The question here is the thickness of a hydrogen-capped film with (110) faces at which the electron affinity of SiGe (zinc blende) comes to 3.03 eV, within 0.04 eV. It is answered by calculations with PBE0@PBE in GPAW. The geometries come from an earlier relaxation with PBEsol. Calculations can be done at 3.9, 7.8, 11.7 and 15.7 Å and at no other setting.

The search begins at 11.7 Å, with a result of 2.93 eV.

Too low as it stands, the result leaves the direction open, so a second run is made at 3.9 Å, giving 2.18 eV.

Moving the other way, since the last step led away from the target, the next run at 15.7 Å gives 3.02 eV.

The result lies close enough to 3.03 eV, so the search stops after three runs.